**Screening crystals that contain chlorine by density of states near the Fermi level**

The goal is a density of states near the Fermi level of 0.75 states/eV per atom, within 0.04 states/eV per atom. The candidates are 11 crystals that contain chlorine. We calculate them one after the other with PBE, using SIESTA 5.4.2. The structures used here come from an earlier relaxation with PBEsol, which is another method. For every candidate, the mean atomic mass is known in advance. Here it is.

```
candidate            mean atomic mass (u)
Rb2WI3Cl3 (R3m)                      93.5
Y3Si2Cl (P-3m1)                      59.7
Na2AlTlCl6 (P4/mmm)                  49.0
FeNiSbCl (P3m1)                      67.9
Ca2CuCl2O2 (I4/mmm)                  35.2
Cs2IrCl6 (Fm-3m)                     74.5
La2CCl (R-3m)                        81.3
AgHgBrCl (P3m1)                     106.0
Na2AlInCl6 (P4/mmm)                  40.0
Rb2WCl6 (Fm-3m)                      63.1
CsCuBrCl2 (Cmcm)                     69.5
```

Which candidate comes next? For crystals that contain chlorine, earlier results help. A higher mean atomic mass there mostly means a higher density of states near the Fermi level.

For AgHgBrCl, the first candidate, the density of states near the Fermi level is 0.86 states/eV per atom. The value is above the target. So the next crystal should have a lower mean atomic mass. Rb2WI3Cl3 has 93.5 u, and it gives 1.15 states/eV per atom. Rb2WI3Cl3 gives a result further from the target. This contradicts the rule of thumb. Other things besides the mean atomic mass matter. We keep searching. Being too high, the result points towards a lower mean atomic mass. The choice falls on Cs2IrCl6 (74.5 u), which gives 0.74 states/eV per atom. This matches the target of 0.75 states/eV per atom. The search ends here.